Which of 11 crystals of space group Cm that contain phosphorus has a formation energy of -0.16 eV/atom, within 0.02 eV/atom? To answer this, we calculated the formation energy of the candidates one at a time, with PET-OMat-S+D3(BJ) in UPET 0.3.1.

The volume per atom of each candidate is known from earlier calculations and is listed in the table below.

| candidate | volume per atom (Å³) |
|---|---|
| Ga5As4P | 22.36 |
| In5As4P | 27.95 |
| AlGa3InAsP4 | 21.65 |
| In2AsP | 27.02 |
| AlGaIn3AsP4 | 23.73 |
| Al5As4P | 22.23 |
| Al2Ga5InP8 | 20.85 |
| Ga4B3P7 | 15.96 |
| AsPTeSe2 | 23.52 |
| Al3In3Bi3As2P | 29.73 |
| AlGa2P3 | 20.20 |

Among crystals of space group Cm that contain phosphorus, a larger volume per atom has generally gone together with a higher formation energy in earlier results, so the search was steered accordingly. The search opened with Al3In3Bi3As2P, which gave -0.02 eV/atom. With the value above the target, we moved to In5As4P, whose volume per atom of 27.95 Å³ is smaller, and found -0.17 eV/atom. The search therefore stopped with this crystal as the one being looked for.